The objective was a volume per atom of 11.70 Å³ (tolerance 0.05 Å³) for Ti3NbO8 (C2/m), adjusted through the share of Ti replaced by Ta. Runs were done in VASP with PBEsol. No runs could be made outside the settings 0, 33.3, 66.7 and 100 %.

The search started at 0 %, which gave 10.71 Å³. Since the first run was already at the limit of the range and gave too low a value, the remaining settings all lay in one direction. 33.3 % was selected next. Result: 11.06 Å³. The last two runs, joined by a straight line, indicated about 94 %. At 100 %, the closest available, the result was 11.68 Å³. This satisfied the target value, 11.70 Å³, within the tolerance. The search was stopped after three runs.